At which share of O replaced by C does the lattice parameter c of SiO2 (P4_12_12) reach 7.29 Å, within 0.01 Å? This is answered with HSE06 calculations in the unnamed plane-wave code. Runs are available only at 0, 3.12, 6.25 and 12.5 %.

The first run, at 3.12 %, gives 7.13 Å. Below target, direction not yet known. A second run at 0 % yields 7.08 Å. The last two runs, joined by a straight line, put the target near 13.1 %. The run at 12.5 %, the closest setting available, gives 7.30 Å. This is within tolerance. The search ends.